Matching a target Debye temperature within crystals of three elements

Question: which of 10 crystals of three elements has a Debye temperature of 426.4 K, within 20.0 K? The Debye temperature is calculated with MACE-MPA-0 in MACE, one candidate at a time.

Each candidate's mean atomic mass is known beforehand and listed below.

| candidate | structure | mean atomic mass (u) |
|---|---|---|
| Sc3SnB | Pm-3m | 52.88 |
| TaNbN2 | Fdd2 | 75.47 |
| LaAuS2 | Pnnm | 100.00 |
| ZnCoTe2 | P3m1 | 94.88 |
| HfWSi4 | F222 | 79.11 |
| WMo3N4 | Fmm2 | 65.96 |
| CdIrO3 | Cmcm | 70.53 |
| SiGe5Sn4 | Imm2 | 86.61 |
| AlCuRh2 | Pmm2 | 74.09 |
| Ni2Pt4Si3 | Amm2 | 109.11 |

Earlier results for crystals of three elements show that a higher mean atomic mass mostly goes with a lower Debye temperature, which guides the choice. WMo3N4 comes first. Its Debye temperature is 680.6 K. This is too high. The next candidate should have a higher mean atomic mass. LaAuS2, at 100.00 u, gives 172.2 K. A straight line through the two latest results reaches the target at a mean atomic mass of about 82.98 u. Next is SiGe5Sn4, the closest left at 86.61 u, giving 216.2 K. Since the result falls short of the target, the next candidate is chosen with a lower mean atomic mass. This is CdIrO3, with a mean atomic mass of 70.53 u, and its calculation yields 295.3 K. Search closed without a match. The results so far and the search rule place the wanted crystal at a mean atomic mass between 65.96 u and 70.53 u, but none of the untried candidates falls in that range. The closest result was that of CdIrO3, at 295.3 K.